## Screening crystals of space group P3_121 for a target refractive index

Among 10 crystals of space group P3_121, I looked for one with a refractive index of 1.699 within 0.030, calculating the refractive index with PBEsol in VASP for one candidate at a time. Earlier calculations provide the minimum direct gap for each of the candidates. These values are collected in the table below.

| candidate | minimum direct gap (eV) |
|---|---|
| InPO4 | 3.22 |
| CdF2 | 2.06 |
| TiO2 | 3.47 |
| SiSe2 | 1.60 |
| BPO4 | 7.19 |
| CO2 | 6.27 |
| S | 2.28 |
| GeO2 | 3.42 |
| AlPO4 | 5.74 |
| BeF2 | 8.53 |

Among crystals of space group P3_121, a larger minimum direct gap has in earlier calculations mostly gone together with a lower refractive index, and I relied on this to choose the next candidate.

I began with CO2 and found a refractive index of 1.867.

This is too high, so I turned to a crystal with a larger minimum direct gap: BPO4, whose minimum direct gap is 7.19 eV. It gave 1.681.

The crystal thus meets the criterion, and the search was complete after two runs.